Among 9 crystals that contain potassium we look for a crystal whose elastic constant C11 is 44.3 GPa to within 1.0 GPa. Each candidate is calculated separately with PBE+D3(BJ), using SIESTA 5.4.2.

The mean nearest-neighbour distance of each candidate is known from earlier calculations and is listed below.

```
candidate          mean nearest-neighbour distance (Å)
K2MgH2F2 (I4/mmm)                                2.206
KCl (rock salt)                                  3.136
KSr2AsCl2 (P-6m2)                                3.107
KAgSnF6 (F-43m)                                  2.190
KAgSiF6 (F-43m)                                  1.944
KBr (rock salt)                                  3.269
KPb2PCl2 (P-6m2)                                 3.015
KAgGeF6 (F-43m)                                  2.049
KSr2AsBr2 (P-6m2)                                3.178
```

For crystals that contain potassium, earlier results suggest that a larger mean nearest-neighbour distance usually comes with a lower elastic constant C11, so the choice follows that trend. The calculation for K2MgH2F2, the first candidate, gives an elastic constant C11 of 80.9 GPa. The result is above the target. The next candidate should have a larger mean nearest-neighbour distance, and KBr (mean nearest-neighbour distance 3.269 Å) gives 44.6 GPa. With a result this close to 44.3 GPa, this crystal is the one looked for, and the search is complete.